For TaNbN2 (P321) I wanted the share of Nb replaced by V at which the lattice parameter c reaches 5.7818 Å, within 0.0100 Å. I searched for it with PBEsol calculations in VASP. The available settings are 0, 33.3, 66.7 and 100 %. No runs are possible between or beyond these values.

My first run was at 33.3 %. It gave 5.7487 Å.

The value is too low, and one run alone does not show the direction. A second run at 0 % gave 5.7820 Å. Since this lies within the tolerance, no further runs were needed. The search took two runs in total.